Matching a target maximum atomic spin moment among crystals of space group P4mm that contain oxygen

The question is which of 13 crystals of space group P4mm that contain oxygen has a maximum atomic spin moment of 2.94 μB, within 0.10 μB. To answer it, the maximum atomic spin moment is calculated with PBEsol in VASP 6.6.1, one candidate after the other. Below, the density of states near the Fermi level of each candidate is given as found in earlier calculations.

<table>
<tr><th>candidate</th><th>DOS within 0.2 eV of the Fermi level (states/eV per atom)</th></tr>
<tr><td>CeCu2BiSe2O2</td><td>1.16</td></tr>
<tr><td>CoPO3</td><td>0.53</td></tr>
<tr><td>CrNiBi2O6</td><td>0.39</td></tr>
<tr><td>BaYCuRuO5</td><td>0.42</td></tr>
<tr><td>VBiO3</td><td>0.45</td></tr>
<tr><td>CoNiBi2O6</td><td>0.49</td></tr>
<tr><td>BaYFeCuO5</td><td>0.25</td></tr>
<tr><td>KLaTaFeO6</td><td>0.34</td></tr>
<tr><td>TiSbO3</td><td>0.35</td></tr>
<tr><td>BiFeO3</td><td>0.30</td></tr>
<tr><td>Sc2CoNiO6</td><td>0.35</td></tr>
<tr><td>MnBiO3</td><td>0.20</td></tr>
<tr><td>CoNiSb2O6</td><td>0.49</td></tr>
</table>

Earlier results for crystals of space group P4mm that contain oxygen show that those with a higher density of states near the Fermi level mostly have a smaller maximum atomic spin moment. This guides the choice of candidates.

For BaYFeCuO5, the first candidate, the calculated maximum atomic spin moment is 3.46 μB. This is too high, so a crystal with a higher density of states near the Fermi level is tried next: TiSbO3, whose density of states near the Fermi level is 0.35 states/eV per atom. It gives 0.53 μB. A linear estimate from the last two results places the target near a density of states near the Fermi level of 0.27 states/eV per atom. The closest remaining candidate is BiFeO3 (0.30 states/eV per atom), which yields 3.75 μB. The result lies above the target. The next candidate therefore has a higher density of states near the Fermi level: KLaTaFeO6, at 0.34 states/eV per atom, which gives 2.94 μB. This crystal meets the target within the tolerance, which ends the search after four runs.